How the pressure controls the maximum zone-centre phonon frequency without LO shift of Ga2TeSe (P-6m2)

The task is to find the pressure that brings the maximum zone-centre phonon frequency without LO shift of Ga2TeSe (P-6m2) to 317.61 cm⁻¹, within 1.00 cm⁻¹. Each run is a calculation with PBE+D3(BJ) in GPAW 26.7.0. Only the settings 0, 1, 2 and 4 GPa can be computed. Values between them are not available.

The search starts at 0 GPa, which gives 297.20 cm⁻¹. The value from the first run is too low. That run used the outermost setting, so nothing lies further in that direction. We therefore turn to 2 GPa, and obtain 308.06 cm⁻¹. The last two runs define a straight line. It meets the target at roughly 3.8 GPa. The closest setting available is 4 GPa, with a result of 317.96 cm⁻¹. This is within the tolerance. No further run is needed.